The question is which biaxial strain in the (010) plane brings the in-plane stress of Sc2PBr2Cl (Pmmm) to -1.688 GPa, within 0.300 GPa. It is answered by PBE calculations carried out with VASP 6.6.1. Runs are available at -2, -1, +1 and +2 % and at no intermediate or further settings.

A first run at +2 % results in 2.659 GPa. Because more stretching needs more tensile stress, a value that is too high indicates which side to search. The next setting was +1 %, and the result was 1.416 GPa. The change was in the right direction but too small. Going further, to -1 %, gives -1.605 GPa. The result is within the tolerance, which ends the search. In total, three runs were needed.